For Zn2SeS (P3m1), the task is to find the biaxial strain in the (0001) plane at which the mean nearest-neighbour distance equals 2.3893 Å to within 0.0009 Å. The runs below are Stillinger-Weber calculations done in LAMMPS. The runs can only be made at the following settings: 0, +1, +2 and +3 %.

A first calculation at 0 % yields 2.3825 Å.

To correct a value that is too low, we use the fact that stretching a crystal usually moves its atoms apart. This leads to +1 %, and the run gives 2.3887 Å.

With this result close enough to 2.3893 Å, the search ends after two runs.